# Finding the pressure that gives Zr2Hf2CN3 (P3m1) a chosen lattice parameter c

We look for the pressure that brings the lattice parameter c of Zr2Hf2CN3 (P3m1) to 10.919 Å, within 0.003 Å, using PET-OMat-S calculations in UPET. Only the settings 0, 1.5, 3 and 4.5 GPa are available for runs.

A first run at 0 GPa yields 10.964 Å. The result so far is too high. As pressure usually shortens the lattice parameters, the search moves to 3 GPa, which yields 10.920 Å. The result is close enough to 10.919 Å, and the search is complete after two runs.